**Searching crystals of space group Imm2 for a target volume per atom**

This part records a search among 9 crystals of space group Imm2 for a volume per atom of 21.11 Å³, within 0.50 Å³. Each candidate was calculated on its own with PBE in VASP 6.6.1. Each candidate is listed below with its mean atomic mass, known in advance.

| candidate | mean atomic mass (u) |
|---|---|
| AlAs | 50.95 |
| BAs | 42.87 |
| Mg8O7 | 20.43 |
| PbS | 119.63 |
| SiC | 20.05 |
| V3Al13 | 31.47 |
| Be3S2 | 18.23 |
| PN | 22.49 |
| Be2Se3 | 50.99 |

For crystals of space group Imm2, the earlier data suggest a pattern: the mean atomic mass and the volume per atom mostly rise together. So when I needed a larger volume per atom, I looked at candidates with a higher mean atomic mass. I started with SiC, whose volume per atom came out as 10.51 Å³. The result was below the target, so the next run was Be2Se3, with its higher mean atomic mass of 50.99 u. It gave 19.35 Å³. Since the result was too low, the next candidate needed a higher mean atomic mass. I chose PbS, with 119.63 u, and got 36.72 Å³. The search ended with no crystal found. From the rule I followed and the values collected so far, I expected the mean atomic mass of the wanted crystal to fall between 50.99 u and 119.63 u. No candidate left untried has a mean atomic mass in that interval. Of the crystals I did compute, Be2Se3 came closest, with 19.35 Å³.